The search asks which of 10 crystals that contain zinc has a Young's modulus of 87 GPa, within 8 GPa. The Young's modulus is calculated with PBE+D3(BJ) in the unnamed code, one candidate at a time.

Earlier calculations give the volume per atom of each candidate, and these values are listed in the following table.

| candidate | structure | volume per atom (Å³) |
|---|---|---|
| ZnCdSn2O6 | R3 | 12.4 |
| MgZn2Si3N6 | Cm | 10.6 |
| ZnSe | P4/nmm | 21.6 |
| ZnO | P4_2/mnm | 12.6 |
| ZnBeTeSe | Pmm2 | 22.2 |
| MgZnCl4 | C2/m | 21.8 |
| ZnO | zinc blende | 12.0 |
| ZnCdCl4 | C2/m | 23.2 |
| Mg2ZnSi3N6 | Cm | 10.7 |
| ZnCdSe2 | P-4m2 | 23.0 |

Since earlier results for crystals that contain zinc show that those with a larger volume per atom mostly have a lower Young's modulus, the volume per atom served as a guide in choosing the next candidate.

1. The search starts with MgZnCl4, whose Young's modulus comes out at 31 GPa.
2. Being below the target, this calls for a smaller volume per atom. The next candidate is therefore ZnSe, whose volume per atom of 21.6 Å³ leads to 49 GPa.
3. Since the value lies below the target, the search moves to a smaller volume per atom and takes ZnCdSn2O6 (12.4 Å³), which yields 116 GPa.
4. Since the value lies above the target, the search moves to a larger volume per atom and takes ZnO (P4_2/mnm) (12.6 Å³), which yields 89 GPa.

This crystal is the one that was looked for, and the search stopped here.